The aim was to find the share of Ga replaced by In at which the volume per atom of AlGa3P4 (Pmm2) reached 20.89 Å³, within 0.20 Å³. This was determined by calculations with PET-OMat-S in UPET 0.3.1. No settings other than 0, 33.3, 50, 83.3 and 100 % could be used for the runs.

A first calculation was carried out at 33.3 % and gave 22.12 Å³. This was higher than the target. A single result did not show in which direction to move, so the calculation was repeated at 0 %, which gave 20.87 Å³. This met the target of 20.89 Å³ within the tolerance, and no further runs were made. Interpolated between the runs, a value of exactly 20.89 Å³ corresponded to about 0.5 %.